Among 11 crystals of space group Fm-3m, a crystal with a maximum zone-centre phonon frequency without LO shift of 1768 cm⁻¹, within 20 cm⁻¹, is sought. The candidates are calculated individually with MACE-MPA-0 in MACE.

The candidates and their mean atomic mass, which is already known, are given below.

| candidate | mean atomic mass (u) |
|---|---|
| Ba2TaBiS6 | 85.70 |
| Ca2FeH6 | 15.78 |
| Ba2ZnTeO6 | 56.36 |
| Sr2TiPbO6 | 52.63 |
| SrZr2PbO6 | 57.33 |
| Ba2TiPbO6 | 62.57 |
| La2ScFeSe6 | 85.24 |
| La2TiCuS6 | 58.16 |
| Ca2TiPbO6 | 43.12 |
| La2CoSnO6 | 55.15 |
| Mg2ZrPbO6 | 44.30 |

In earlier results for crystals of space group Fm-3m, the mean atomic mass and the maximum zone-centre phonon frequency without LO shift mostly move in opposite directions, so that a higher mean atomic mass tends to accompany a lower maximum zone-centre phonon frequency without LO shift. This informs the choice of candidate.

The first candidate is Ba2TaBiS6, with a maximum zone-centre phonon frequency without LO shift of 399 cm⁻¹. The value lies below the target. Moving to a lower mean atomic mass, the next choice is Ca2FeH6 (mean atomic mass: 15.78 u), with the result 1762 cm⁻¹. This is the crystal that was sought, and the search ends here.